### Which of the crystals that contain zinc reaches the wanted minimum direct gap

The search covers 10 crystals that contain zinc and looks for a minimum direct gap of 5.29 eV, allowing 0.10 eV. Candidates are calculated singly with PBEsol0, using VASP. Structural relaxation was carried out earlier with PBE, and the relaxed structures served as input for these calculations.

The following table lists the known mean atomic mass of each candidate.

| candidate | structure | mean atomic mass (u) |
|---|---|---|
| MgZn5O6 | P-3m1 | 37.27 |
| ZnHgSeS | R3m | 94.25 |
| TiZnO3 | R3c | 32.25 |
| ZnHgPt2F12 | P-1 | 55.26 |
| ZnPbSeS | R3m | 95.90 |
| MgZn2Cd3O6 | Cm | 49.02 |
| ZnCdHg2S4 | Cm | 88.40 |
| MgZnSe2 | P3m1 | 61.91 |
| ZnCdO2 | R3m | 52.45 |
| ZnCdSeS | P3m1 | 72.21 |

Since, among crystals that contain zinc, the minimum direct gap has mostly been smaller where the mean atomic mass is higher, the workflow takes this into account when choosing the next candidate.

Starting the search, MgZnSe2 is calculated first and gives 3.16 eV.

With the last result too low, TiZnO3 is chosen next for its lower mean atomic mass of 32.25 u. Its calculation gives 5.32 eV.

With this value the crystal meets the requirement, and no further candidates need to be calculated.